The question was at which pressure the minimum direct gap of ZnTe (zinc blende) reaches 2.575 eV, within 0.020 eV. We answered it with G0W0@PBE calculations in VASP. We did not relax the structures again. They had been relaxed earlier with PBEsol. Runs were only possible at 0, 1.5, 3 and 4.5 GPa.

A first run was made at 0 GPa and gave 2.269 eV. After the first run at the end of the range gave too low a value, the only settings left were on one side of it. We ran 1.5 GPa next. The result was 2.430 eV. The last two runs, joined by a straight line, pointed to about 2.9 GPa. The next run was at 3 GPa, the nearest available setting, and gave 2.567 eV. The value was within the tolerance, so we stopped after three runs.